### A crystal with a chosen band gap among crystals that contain selenium

This entry follows a search among 10 crystals that contain selenium for a band gap of 1.333 eV, to within 0.040 eV. Each candidate was calculated in turn with HISS+SOC in the unnamed plane-wave code. The geometries used here come from an earlier relaxation with rVV10, not with the method that produced the tabulated values.

The mean atomic mass of every candidate is already known and is listed below.

| candidate | mean atomic mass (u) |
|---|---|
| HfIn2Se3 (P2_1/m) | 107.5 |
| Ga4TeSe3 (Pm) | 80.4 |
| Ga2Te2Se (R-3m) | 94.7 |
| GaSe (R3m) | 74.3 |
| Ga4Te3Se (Pm) | 92.6 |
| GePbSe2 (R3m) | 109.4 |
| Sc2Te2Se (R-3m) | 84.8 |
| GeSe (R-3m) | 75.8 |
| GePb3Se4 (Pm) | 126.3 |
| Ga2TeSe (Pm) | 86.5 |

Among crystals that contain selenium, a higher mean atomic mass has mostly gone with a smaller band gap in earlier results, and the search uses this. Starting with Ga2TeSe, the calculated band gap is 1.161 eV. The value falls short, which points to a crystal with a lower mean atomic mass. Next is Sc2Te2Se (84.8 u), giving 0.867 eV. The result for Sc2Te2Se moved away from the target, against the rule of thumb, so the mean atomic mass is not all that matters. The search continues. Since the value is too low, the next candidate should have a lower mean atomic mass. That is GaSe, at 74.3 u, and it yields 1.648 eV. A straight line through the last two results puts the target at a mean atomic mass of about 78.5 u. Of the crystals left, Ga4TeSe3 comes nearest (80.4 u), and it gives 1.322 eV. So this is the crystal we were after, and no further candidates need checking.